This search covers 10 crystals that contain germanium, and the aim is a density of states near the Fermi level of 0.70 states/eV per atom within 0.02 states/eV per atom. Candidates are calculated one by one with PBEsol in VASP.

The table below lists the volume per atom for each candidate, taken from earlier calculations.

\begin{tabular}{lrr}
\hline
candidate & structure & volume per atom (Å³) \\
\hline
CoNi3Ge4 & Pm & 12.998 \\
NbNiSi2Ge2 & C2 & 14.574 \\
ZrNiSiGe & Pm & 15.397 \\
SiGeSn2 & R3m & 27.958 \\
CoPd3Si2Ge2 & Pm & 14.343 \\
TaNbGe & P3m1 & 17.749 \\
TiSiGe & F222 & 14.638 \\
MnNi2Ge & Heusler & 11.682 \\
CoSiGe & P-62m & 13.342 \\
GeSn4C3 & P-4m2 & 18.582 \\
\hline
\end{tabular}

Guiding the choice is a trend seen in earlier results for crystals that contain germanium, where a larger volume per atom mostly goes with a lower density of states near the Fermi level. For TaNbGe, the first candidate, the density of states near the Fermi level comes out as 0.52 states/eV per atom. This is too low, so a crystal with a smaller volume per atom is next: CoSiGe, with 13.342 Å³. It gives 0.71 states/eV per atom. This crystal is the one the search was looking for, found after two runs.